# A target band gap among crystals that contain selenium

The goal is a band gap of 1.80 eV, with a tolerance of 0.07 eV, among 11 crystals that contain selenium. We work through them one by one with LDA calculations in FLEUR. We took the structures as relaxed with PBEsol and then ran the calculations on them. The mean atomic mass of every candidate is known in advance, so here it is.

| candidate | structure | mean atomic mass (u) |
|---|---|---|
| Pb5Se4S | R-3m | 138.39 |
| Mg3TeSe2 | I-4m2 | 59.74 |
| Ge2SeS | P4/mmm | 64.07 |
| ZnCd2SeS2 | I-4m2 | 72.22 |
| AlHgSbSe | R3m | 107.08 |
| Sn2SeS | P4/mmm | 87.11 |
| MgCd2Se3 | I-4m2 | 81.01 |
| CaSe | rock salt | 59.52 |
| MgZnCd2Se4 | P3m1 | 78.80 |
| La2SeO2 | P-3m1 | 77.76 |
| Cd2TeSe | P-6m2 | 107.85 |

So for crystals that contain selenium, the earlier results suggest a rule: when the mean atomic mass is higher, the band gap is mostly smaller. We use that to pick candidates.

The first candidate is MgZnCd2Se4, which gives 0.80 eV. Since that's too low, we look for a lower mean atomic mass. For Mg3TeSe2 the mean atomic mass is 59.74 u, and the result is 1.85 eV. That meets the target of 1.80 eV within the tolerance, so this crystal is the answer. The search took two runs.